At which pressure does the density of Al2GaN3 (P4/nmm) reach 5.7 g/cm³, within 0.1 g/cm³? r2SCAN calculations in VASP answer this. Calculations are available only at the following settings: 0, 5, 10 and 20 GPa.

The search begins at 0 GPa, with a result of 5.3 g/cm³. The value so far is too low. Since pressure raises the density, the next run uses 5 GPa, which gives 5.4 g/cm³.

The last two runs, joined by a straight line, meet the target at about 20.0 GPa. The run at 20 GPa, the nearest available, gives 5.7 g/cm³. The value falls inside the tolerance around the target, 5.7 g/cm³, and the search ends.

The following table gives every run in order of execution.

\begin{tabular}{lr}
\hline
pressure (GPa) & density (g/cm³) \\
\hline
0 & 5.3 \\
5 & 5.4 \\
20 & 5.7 \\
\hline
\end{tabular}